Here is a search problem. For Rb2Mg2BiSb (P4mm), at which strain along [001] under uniaxial stress does the transverse strain come to 0.53 % within 0.05 %? The runs use PET-MAD-S 1.6 in UPET. Keep in mind that results can be obtained for -2, -1, +1 and +2 % only, so those are the settings we can check.

We start at +1 %. The result is −0.19 %.

The current value is too low, and a crystal that is stretched in one direction usually shrinks across it. Both together point to −1 % as the next setting. Running it gives 0.28 %.

Drawing a straight line through the last two points, we expect the target near −2.1 %. We run the closest setting, −2 %, and get 0.52 %.

This meets the target of 0.53 % within the tolerance, which took three runs in all.